We want the pressure that brings the linear thermal expansion coefficient at 300 K of CaO (rock salt) to 8.3 ×10⁻⁶/K, allowing 0.3 ×10⁻⁶/K either way. Calculations with PBEsol in Quantum ESPRESSO 7.5 settle this. The workflow supports runs at 0, 4, 8, 12 and 16 GPa and at no other settings.

Our first run is at 0 GPa and gives 11.9 ×10⁻⁶/K. A first run at the outermost setting gave a value that was too high. The only way to go from there is toward the other end, so we tried 8 GPa next and got 8.4 ×10⁻⁶/K. With that, the result is within the tolerance and the search is done.